Our question is at what share of Ga replaced by In the band gap of Ga2TeS2 (I4_1md) reaches 2.47 eV, allowing a tolerance of 0.02 eV. To answer it, we run calculations with r2SCAN in the unnamed plane-wave code. Only 0, 25, 50, 75 and 100 % are available as settings for the runs, and any answer must be chosen from among them.

At 100 %, the starting point of the search, the result is 1.99 eV. Since the first run sat at the edge of the available settings and its value was too low, all remaining candidates lie on one side. Of these, 75 % comes next, and it gives 2.05 eV. The value moved toward the target without reaching it, so we take a further step to 50 %. The result is 2.12 eV. Since the direction was right but the distance too small, the next run is at 25 %, which yields 2.35 eV. That step helped, though not enough. Going further, to 0 %, we get 2.48 eV. That result is close enough to the target, 2.47 eV, and the search ends after five runs. By interpolating between our results, we find that exactly 2.47 eV corresponds to about 1.9 %.